## Films that contain oxygen screened for a given electron affinity

Calculations with PBEsol in Quantum ESPRESSO were run one candidate at a time to find which of 11 films that contain oxygen had an electron affinity of 2.99 eV, within 0.10 eV. Earlier calculations had given the band gap for every candidate. The values were as follows.

| candidate | crystal structure | film | band gap (eV) |
|---|---|---|---|
| SiO2(100) | P2_1 | 4.4 Å | 5.5 |
| LiInO2(110) | I4_1/amd | 9.2 Å | 1.7 |
| LaTaO4(010) | Cmc2_1 | 22.0 Å | 3.3 |
| TiSnO4(100) | Pmn2_1 | 9.2 Å | 1.5 |
| Zn2SiO4(010) | Pbam | 4.7 Å | 1.7 |
| TiGeO4(001) | P2_1/c | 9.8 Å | 2.0 |
| AlHO2(010) | Pnma | 7.1 Å | 3.9 |
| MgZn3O4(100) | Imm2 | 8.6 Å | 1.3 |
| BeO(101) | P4_2/mnm | 11.6 Å | 5.6 |
| SrGeTeO6(11-20) | P312 | 5.1 Å | 2.0 |
| RbAuO(110) | I4/mmm | 14.0 Å | 1.5 |

The choice of the next candidate followed earlier results for films that contain oxygen, in which a larger band gap was mostly accompanied by a smaller electron affinity. The search began with Zn2SiO4(010). Its electron affinity was calculated as 3.45 eV. The result was above the target, and we moved to a larger band gap with TiGeO4(001) (2.0 eV), which gave 4.82 eV. Against expectation from the rule of thumb, the value for TiGeO4(001) moved away from the target, so other factors besides band gap played a part. The search was continued. With the result too high, we chose AlHO2(010), whose band gap of 3.9 eV was larger. Its calculation gave 2.63 eV. A linear estimate from the last two results placed the target near a band gap of 3.6 eV. The closest remaining candidate was LaTaO4(010) (3.3 eV), which gave 3.00 eV. With this result close enough to 2.99 eV, the search among the crystals was complete.